At which shear strain between [110] and [001] does the mean nearest-neighbour distance of CuPt3 (Cu3Au type) reach 2.702 Å, within 0.002 Å? PBEsol calculations in CP2K 2026.2 answer this. The answer is limited to the computed settings, which are 0, +1.2, +2.4 and +3.6 %.

At 0 %, the starting point, the result is 2.721 Å.
Because the first run, at the end of the range, gave too high a value, all remaining candidates lie on one side. The next is +2.4 %, with a result of 2.698 Å.
The results at 0 % and +2.4 % enclose the target, so the search continues at +1.2 %, with 2.709 Å.
Neither +1.2 % nor +2.4 %, two neighbouring settings, gives a result within the tolerance, although the target of 2.702 Å lies between them. Setting +2.4 % is closer, with 2.698 Å. The target would be reached at about +2.0 % on a straight line between the two.